To find the strain along [11-20] under uniaxial stress at which LiGaO2 (R-3m) attains a minimum direct gap of 6.52 eV, within 0.02 eV, we performed a series of PBE0@PBE calculations with GPAW. The structures entering the calculations were taken from an earlier relaxation with PBEsol. Since runs are possible only at -1.2, 0, +1.2 and +2.4 %, the answer is restricted to these values.

An initial calculation at 0 % yields 6.65 eV. Being too high, this result called for a second run to establish the direction of change. At +1.2 %, we obtain 6.52 eV. The result is thus within the tolerance, and the search concluded after two runs in total.